The question here is at which biaxial strain in the (10-10) plane the mean nearest-neighbour distance of Al7InN8 (P3m1) comes within 0.002 Å of 1.913 Å. I answered it with MACE-MPA-0+D3(BJ) calculations in MACE 0.3.16. My runs can be set up at -2, -1, 0, +1 and +2 % and nowhere else.

A first calculation at 0 % gives 1.902 Å. The current value is too low. From physics, stretching a crystal usually moves its atoms apart. The next setting is therefore +2 %, and there the value is 1.919 Å. Drawing a straight line through the last two points puts the target at about +1.3 %. At +1 %, the closest available setting, the result is 1.912 Å. The result meets the target of 1.913 Å within the tolerance, so the search ends after three runs.

For reference, I give every run in the table below, in the order of calculation.

| strain (%) | mean nearest-neighbour distance (Å) |
|---|---|
| 0 | 1.902 |
| 2 | 1.919 |
| 1 | 1.912 |